This search varies the biaxial strain in the (0001) plane for NaRhO2 (R-3m). The target is a density of 5.956 g/cm³, give or take 0.010 g/cm³. The calculations use PBEsol in Quantum ESPRESSO. The runs are limited to 0, +1, +2 and +3 %.

The search begins with a run at 0 %, which gives 6.083 g/cm³. So far the result is too high. Since stretching a crystal usually lowers its density, the next run uses +2 %. The result is 5.951 g/cm³. This is close enough to the target of 5.956 g/cm³. The search is complete.